Looking for a formation energy of -0.523 eV/atom within 0.070 eV/atom among 15 crystals that contain manganese, calculating one candidate at a time with WC in SIESTA 5.4.2.

Here is the mean atomic mass for every candidate, known before the search:

\begin{tabular}{lrr}
\hline
candidate & structure & mean atomic mass (u) \\
\hline
MnAsS & Pnma & 54.0 \\
Li2MnCoP2 & P-4m2 & 31.6 \\
Mn4Sn2CN & P-3m1 & 60.4 \\
Mn4ZnO8 & R-3m & 31.8 \\
MnTlNi2 & Heusler & 94.2 \\
MnFeCo3Pt3 & R-3m & 109.1 \\
MnCoRu2O6 & R3 & 41.2 \\
NbMnAlCo & F-43m & 58.4 \\
Ca2Mn3O8 & C2/m & 28.7 \\
Mn3Zn4Cu & Cmmm & 61.2 \\
Mn3Zn4Ag & Cmmm & 66.8 \\
MnRuO3 & R3c & 40.8 \\
MnFeCo3Pd3 & R-3m & 75.9 \\
MnCuO2 & C2/m & 37.6 \\
Mn6O & P-31m & 49.4 \\
\hline
\end{tabular}

For crystals that contain manganese, past results show mean atomic mass and formation energy mostly rising together: a higher mean atomic mass, a higher formation energy. That steers the search.

First candidate: MnTlNi2, with a formation energy of 0.195 eV/atom.

The last result is above the target, so the search moves to a lower mean atomic mass. MnFeCo3Pd3, with 75.9 u, gives 0.050 eV/atom.

Since the value exceeds the target, the next candidate is Mn4Sn2CN, whose mean atomic mass is lower at 60.4 u. Its result is -0.113 eV/atom.

Too high, so we chose Mn6O, with a lower mean atomic mass of 49.4 u. It gives -0.245 eV/atom.

Since the value exceeds the target, the next candidate is MnCoRu2O6, whose mean atomic mass is lower at 41.2 u. Its result is -1.170 eV/atom.

Wrapping up the search here. None of the candidates we haven't tried has a mean atomic mass between 41.2 u and 49.4 u, which is where the results so far and the guiding rule say the wanted crystal should be. Mn6O came closest with -0.245 eV/atom.